### Determination of the share of B replaced by Ga required for a target lattice parameter c in BN (P-6m2)

Calculations at the rev-vdW-DF2 level with VASP were used to find the share of B replaced by Ga for which the lattice parameter c of BN (P-6m2) equals 6.4903 Å to within 0.0200 Å. The search is limited to the values 0, 33.3, 66.7, 83.3 and 100 %, at which calculations can be performed.

A value of 6.2329 Å resulted from the initial run at 66.7 %. The first result is below the target, so a second point at 33.3 % was calculated to find the direction of change. A value of 6.3854 Å was obtained. The target is reached at about 10 % according to a straight line through the last two results. At 0 %, the closest available setting, 6.4763 Å was found. Agreement within the tolerance was thereby reached after three runs, and the search was ended.

The table below gives all of the preceding runs, arranged in the order of their execution.

| share replaced (%) | c (Å) |
|---|---|
| 66.7 | 6.2329 |
| 33.3 | 6.3854 |
| 0 | 6.4763 |